## Which strain along [001] under uniaxial stress sets the transverse strain of AlGaIn2Sb2As2 (Cm) to a given value

Target: transverse strain of AlGaIn2Sb2As2 (Cm) equal to −0.41 % within 0.04 %, varying strain along [001] under uniaxial stress. Method PBEsol, code CP2K 2026.2. Only -1.6, -0.8, +0.8 and +1.6 % can be run, and nothing in between.

The initial calculation at −0.8 % gives 0.22 %.

The last value is too high, and a crystal that is stretched in one direction usually shrinks across it. The next setting is therefore +1.6 %, with a result of −0.41 %. The target was −0.41 %, and this result is within the tolerance, which ends the search.